Which of 12 bromine-doped crystals has a change in volume per atom of 2.0 %, within 0.1 %? The change in volume per atom is calculated with PBEsol in the unnamed plane-wave code, one candidate at a time. For each candidate, the distance to the site's neighbours was obtained in earlier calculations. The values are collected here.

| candidate | crystal structure | defect | mean distance to neighbours (Å) |
|---|---|---|---|
| BaTiO3 | R3m | Br-doped, cell of 35 atoms | 2.4630 |
| ZnSnP2 | I-42d | Br-doped, cell of 32 atoms | 2.7711 |
| Na2LiCuSe2 | P-6m2 | Br-doped, cell of 54 atoms | 2.6730 |
| Sn2SeS3 | R-3m | Br-doped, cell of 24 atoms | 2.8751 |
| MgO2 | Pa-3 | Br-doped, cell of 48 atoms | 2.1923 |
| ZnInAsTe | R3m | Br-doped, cell of 28 atoms | 2.8194 |
| Cu2GeS3 | Imm2 | Br-doped, cell of 30 atoms | 2.6466 |
| WSi2 | P6_222 | Br-doped, cell of 27 atoms | 2.7102 |
| Ag5PS4Cl2 | Amm2 | Br-doped, cell of 36 atoms | 2.6774 |
| Ga2HgSe4 | I-4 | Br-doped, cell of 35 atoms | 2.7319 |
| AlCuSe2 | I-42d | Br-doped, cell of 32 atoms | 3.1475 |
| CdAg2SnSe2S2 | Fmm2 | Br-doped, cell of 32 atoms | 2.8617 |

For bromine-doped crystals, the distance to the site's neighbours and the change in volume per atom mostly move in opposite directions in earlier results, with a larger distance to the site's neighbours going with a smaller change in volume per atom. The choice below follows this.

1. First, Br-doped AlCuSe2 is calculated, giving 1.5 %.
2. That is too low, so the next candidate should have a smaller distance to the site's neighbours: Br-doped Sn2SeS3, with 2.8751 Å. It gives 0.3 %.
3. Contrary to the rule of thumb, the result for Br-doped Sn2SeS3 lies further from the target, which shows that distance to the site's neighbours is not all that matters. We carry on. Since the result is too low, we pick a crystal with a smaller distance to the site's neighbours, namely Br-doped BaTiO3 (2.4630 Å), and get 4.1 %.
4. Next, a linear estimate from the last two results gives a distance to the site's neighbours of about 2.6907 Å, so Br-doped Ag5PS4Cl2 (2.6774 Å) is calculated. It gives 1.7 %.
5. The last two results, joined by a straight line, point to a distance to the site's neighbours of about 2.6506 Å. Of those left, Br-doped Cu2GeS3 with 2.6466 Å is nearest. It yields 2.4 %.
6. Since the result is too high, we pick a crystal with a larger distance to the site's neighbours, namely Br-doped Na2LiCuSe2 (2.6730 Å), and get 2.0 %.

This crystal matches the target of 2.0 % within the tolerance, so it is the one we were looking for.